For AlCl3 (C2/m), we search for the biaxial strain in the (001) plane that gives a density of 2.465 g/cm³, within 0.005 g/cm³. Each run uses PBE+D3(BJ) in Quantum ESPRESSO. The workflow accepts only -0.75, 0, +0.75 and +1.5 % as settings, so the answer has to come from this list.

Starting at +1.5 %, we obtain 2.399 g/cm³. The current value is too low. Physics tells us that stretching a crystal usually lowers its density. On that basis we pick +0.75 % next and get 2.431 g/cm³. A straight line through the last two points meets the target at roughly -0.05 %. At 0 %, the nearest setting, we get 2.462 g/cm³. That is close enough to the target of 2.465 g/cm³, and the search ends.